To find the strain along [0001] under uniaxial stress for which the volume per atom of Zn2TeSe (P3m1) equals 24.965 Å³ within 0.020 Å³, we run a series of PET-OMat-S+D3(BJ) calculations in UPET 0.3.1. The choice is restricted to the settings -3.6, -2.4, -1.2 and 0 %, since runs are possible at these values only.

We start at 0 %, which gives 25.446 Å³. So far the value is too high. Since stretching a crystal usually gives it more volume, the next run moves to the side that this points to, with −1.2 %, and gives 25.284 Å³. From a linear estimate based on the last two runs, the target lies at about −3.6 %. Running at −3.6 %, the nearest available setting, yields 24.975 Å³. This meets the tolerance, and the search ends here, having taken three runs in total.